Cd4HgS5 (Imm2): the biaxial strain in the (001) plane required for a prescribed minimum direct gap

The aim was to find the biaxial strain in the (001) plane that brings the minimum direct gap of Cd4HgS5 (Imm2) to 1.01 eV, within a tolerance of 0.01 eV, on the basis of r2SCAN+rVV10 calculations carried out in the unnamed plane-wave code. Runs can be carried out only at 0, +1, +2 and +3 %, with no intermediate settings.

The first run, at 0 %, gives 1.08 eV.

With the first run placed at one end of the range of settings and its result too high, all remaining candidates lie on a single side. Among them, +2 % comes next, and it gives 1.01 eV. The value is within the tolerance, which ends the search.